At which biaxial strain in the (110) plane does the maximum atomic spin moment of MnFeNi9Pt (P4mm) reach 3.26 μB, within 0.01 μB? Calculations with PBE in Quantum ESPRESSO answer this. Calculations are available only at the following settings: -2, -1, 0, +1 and +2 %.

A first run at 0 % yields 3.30 μB. Too high, then. One result alone does not show the direction, so the next run is at -2 %. The result is 3.23 μB. A linear estimate from the last two runs puts the target at about -1.1 %. The nearest setting we can use is -1 %, and it gives 3.26 μB. The search therefore ends after three runs, since the result is within the tolerance.

The following table gathers every run from this section, in the order in which it was performed.

```
strain (%)	max. spin moment of an atom (μB)
0	3.30
-2	3.23
-1	3.26
```